Among 10 crystals of two elements, we searched for one with a minimum direct gap of 5.15 eV, within 0.20 eV, calculating one candidate at a time with VASP at the r2SCAN+D3(BJ) level. Prior to these calculations, all structures were relaxed with PBEsol.

The previously known mean atomic masses of the candidates are collected in the following table.

\begin{tabular}{lr}
\hline
candidate & mean atomic mass (u) \\
\hline
Cu2O (Pn-3m) & 47.7 \\
CdSe (wurtzite) & 95.7 \\
Si3N4 (P6\_3/m) & 20.0 \\
SiO2 (P4\_32\_12) & 20.0 \\
GeO2 (P6\_422) & 34.9 \\
BP (zinc blende) & 20.9 \\
SiO2 (P6\_422) & 20.0 \\
SnO2 (P2\_13) & 50.2 \\
CuI (zinc blende) & 95.2 \\
SrCl2 (Pnnm) & 52.8 \\
\hline
\end{tabular}

For crystals of two elements, earlier results indicate that the minimum direct gap is mostly smaller where the mean atomic mass is higher. We use this to guide the choice. Calculated first, BP has a minimum direct gap of 3.66 eV. As the result is too low, Si3N4 was taken next because of its lower mean atomic mass, 20.0 u, and it gives 5.14 eV. Since this lies within the tolerance, this crystal is the one that was looked for, and two runs were needed in all.